To find the share of Zn replaced by Mg at which Zn4CdO5 (Cm) attains a density of 4.662 g/cm³, within 0.100 g/cm³, we performed a series of PBE calculations with Quantum ESPRESSO 7.5. Since runs are possible only at 0, 25, 50, 75 and 100 %, the answer is restricted to these values.

Starting at 25 %, we obtain 5.238 g/cm³.

The value is above the target, but a single point cannot reveal which way to move, so a further calculation at 50 % was performed. It gives 4.727 g/cm³.

This is close enough to the target of 4.662 g/cm³ to fall within the tolerance, which ended the search.